Runs with PET-OMat-S in UPET 0.3.1 determine at which share of Co replaced by Fe the lattice parameter a of YCo5 (P6/mmm) comes to 4.916 Å, within 0.002 Å. Only the settings 0, 3.33, 6.67 and 10 % are accessible to the calculations.

We start at 10 % and obtain 4.938 Å. With the value of the first run too high at the extreme setting, the search can proceed in one direction only. It continues with 3.33 %, giving 4.915 Å. The result is within tolerance, which ends the search after two runs.